**Looking through crystals that contain magnesium for the right maximum zone-centre phonon frequency without LO shift**

We have 12 crystals that contain magnesium and want one whose maximum zone-centre phonon frequency without LO shift is 224.6 cm⁻¹, give or take 20.0 cm⁻¹. The maximum zone-centre phonon frequency without LO shift is calculated with SevenNet-l3i5 in SevenNet, one candidate at a time. We already have the bulk modulus for all candidates from earlier work, as follows.

```
candidate   structure  bulk modulus (GPa)
Mg14SiAs         Amm2                  34
MgAl4SnO8       F-43m                 166
MgAu4Ge         P-6m2                  99
Mg2GaAgS4      Pmn2_1                  56
Mg3Zn3W2N8         Pm                 121
MgZn2CdSe4       P3m1                  48
Mg4TiSiO8        P3m1                 105
MgZnSi2O6          R3                 186
MgZn2Cd3O6         Cm                 105
MgZn2Se3        I-4m2                  51
MgGeN2           P3m1                 136
MgZnF4           Cmmm                  94
```

In earlier results for crystals that contain magnesium, those with a higher bulk modulus have tended to show a higher maximum zone-centre phonon frequency without LO shift, and we use that to choose the next candidate. Our first calculation, for MgAl4SnO8, gives 696.0 cm⁻¹. That is too high, so we moved to a crystal with a lower bulk modulus: MgZnF4, at 94 GPa. It gives 489.4 cm⁻¹. Too high. Going to a lower bulk modulus, we tried MgZn2Se3 (51 GPa) and got 294.5 cm⁻¹. From the last two points, a straight line suggests a bulk modulus of about 36 GPa. We picked Mg14SiAs, the closest remaining candidate at 34 GPa, and got 234.7 cm⁻¹. With that, we have found the crystal we wanted, and no further candidates need checking.